For MgZnO2 (P-4m2), runs with LDA in CP2K were used to locate the biaxial strain in the (100) plane that gives a mean nearest-neighbour distance of 1.975 Å ± 0.001 Å. Results exist for the settings -1.2, 0, +1.2 and +2.4 % only. Intermediate settings were not computed.

The first run, at 0 %, gives 1.962 Å. As stretching a crystal usually moves its atoms apart, and the value obtained so far was too low, the search continued with +2.4 %. The result was 1.975 Å. With this result the target of 1.975 Å is met within the tolerance, and the search ends.